This search goes through 13 crystals with the rock-salt structure, one at a time, until one shows an effective electron mass of 0.390 mₑ within 0.008 mₑ. Method: r2SCAN in GPAW 26.7.0.

Earlier calculations give the minimum direct gap of every candidate:

| candidate | minimum direct gap (eV) |
|---|---|
| MgSe | 3.5 |
| AgBr | 3.2 |
| NaCl | 6.0 |
| PbS | 0.6 |
| TlF | 2.3 |
| CsI | 4.5 |
| CsBr | 4.9 |
| TlCl | 2.6 |
| BaS | 2.7 |
| NaI | 4.4 |
| KF | 6.9 |
| SrSe | 3.3 |
| CdS | 2.4 |

For crystals with the rock-salt structure, earlier calculations found a larger effective electron mass mostly where the minimum direct gap is larger. The next candidate is picked on that basis. A first calculation for TlF gives 0.284 mₑ. To raise the result, the next crystal has a larger minimum direct gap: NaI, at 4.4 eV. Its calculation gives 0.285 mₑ. Since the value is too low, KF is tried next for its larger minimum direct gap of 6.9 eV. It gives 0.547 mₑ. The last two results give a linear estimate of about 5.4 eV for the minimum direct gap. Among the remaining crystals CsBr is closest, at 4.9 eV. It gives 0.390 mₑ. The search ends here, with this crystal as the answer.